Using PET-OMat-S in UPET, runs at several settings of share of Ta replaced by Fe are made until the volume per atom of Ta (bcc) lies within 0.30 Å³ of 16.37 Å³. Results can be obtained for 0, 25, 50, 75 and 100 %, and for no other settings.

The first run, at 75 %, gives 12.91 Å³. One run cannot tell which way raises the value, so the next is at 50 %. It gives 14.37 Å³. By a linear estimate from the last two runs, the target lies near 16 %. The closest setting available, 25 %, gives 16.16 Å³. Since this lies within the tolerance of the target value, no further runs are needed.